Our target is a substitution energy of 1.99 eV, within 0.20 eV, among 13 indium-doped crystals. Candidates are calculated one at a time with SevenNet-0+D3(BJ) in SevenNet 0.13.0.

The distance to the site's neighbours of each candidate is known from earlier calculations and is listed below.

```
candidate   crystal structure                                                                defect  mean distance to neighbours (Å)
SiS2                   P2_1/c                                            In-doped, cell of 36 atoms                             2.47
Si3Ge3N8                   Cc                                            In-doped, cell of 28 atoms                             2.07
Zn2HgSn3P6              P-4m2                                            In-doped, cell of 24 atoms                             2.55
SnS2                CdI2 type                                            In-doped, cell of 27 atoms                             2.63
Y2AlGaO6                   R3                                            In-doped, cell of 40 atoms                             2.24
ZnCd5Se6                   R3                                            In-doped, cell of 24 atoms                             2.66
ScNbSi2O8               I-4m2                                            In-doped, cell of 36 atoms                             1.97
MoSe2                P6_3/mmc                                            In-doped, cell of 24 atoms                             2.66
ZrSnS4                   P3m1                                            In-doped, cell of 24 atoms                             2.62
Si2GeN4                    Cc                                            In-doped, cell of 28 atoms                             2.09
TiGeO4                   Cmmm                                            In-doped, cell of 24 atoms                             2.13
WMoS4                   P-6m2                                            In-doped, cell of 24 atoms                             2.51
CdHgSeS                   R3m  In-doped, −1.5% biaxial strain in the (0001) plane, cell of 28 atoms                             2.53
```

We are guided by earlier results for indium-doped crystals, in which a larger distance to the site's neighbours mostly came with a lower substitution energy.

We begin with In-doped CdHgSeS, whose substitution energy comes out at -1.18 eV.

The value lies below the target, so we move to In-doped TiGeO4, whose smaller distance to the site's neighbours of 2.13 Å should help. It gives 2.01 eV.

That result lies within the tolerance, which makes this crystal the one sought. The search took two runs in total.